**Tuning the band gap of ZnSe (zinc blende) by biaxial strain in the (001) plane**

Calculations with G0W0@PBE in VASP are used to find at which biaxial strain in the (001) plane the band gap of ZnSe (zinc blende) equals 2.239 eV, within 0.020 eV. Structural relaxation was done beforehand with PBEsol, a different method from that of the calculations themselves. Calculations are available only at -2, -1, 0, +1 and +2 %.

Starting at 0 %, the result is 2.388 eV.

That is too high. To find out which way the value moves, a second run is made at +1 %, and it gives 2.290 eV.

Going further in the same direction, the next run is at +2 %, which gives 2.196 eV.

The search ends without a match. Between +1 % and +2 %, two adjacent settings, the result crosses the target of 2.239 eV, although neither comes within the tolerance. Of the two, +2 % comes closest with 2.196 eV. Interpolating linearly gives a setting of about +1.5 %.